We sought the biaxial strain in the (001) plane at which the density of RuO2 (rutile) reaches 7.31 g/cm³, within 0.02 g/cm³, using PBEsol calculations in VASP. Runs can be performed at -3.6, -2.4, -1.2 and 0 %, and at no other setting.

At -2.4 %, the first calculation gave 7.39 g/cm³. So far the result is too high. It is known that stretching a crystal usually lowers its density. The search therefore moves to 0 %. There the value is 7.16 g/cm³. Drawing a straight line through the last two results gives about -1.6 % for the target. The closest setting available, -1.2 %, gave 7.27 g/cm³. No available setting meets the tolerance. The results for -2.4 % and -1.2 %, two adjacent settings, lie on either side of 7.31 g/cm³. The better of these is -1.2 %, giving 7.27 g/cm³. Interpolating linearly between them, the target would be reached at about -1.6 %.